For H3C4S3N (P2_1/c), the effective hole mass is to reach 1.30 mₑ, within 0.02 mₑ. The pressure needed for this is found with LDA calculations in GPAW 26.7.0 with local orbitals. All structures had first been relaxed with HSE06+D3. Runs are available only at 0, 0.5, 1 and 2 GPa.

Starting at 2 GPa, the value is 0.91 mₑ.

Too low a result at the end of the range leaves only one direction open. The first run gave such a result. The next run therefore uses 1 GPa. It yields 0.99 mₑ.

The direction was right, but the step was too small. A run further on, at 0.5 GPa, gives 1.03 mₑ.

The result moved the right way, not far enough. The search goes on to 0 GPa, which gives 1.30 mₑ.

This lies close enough to the target of 1.30 mₑ. The search stops after four runs.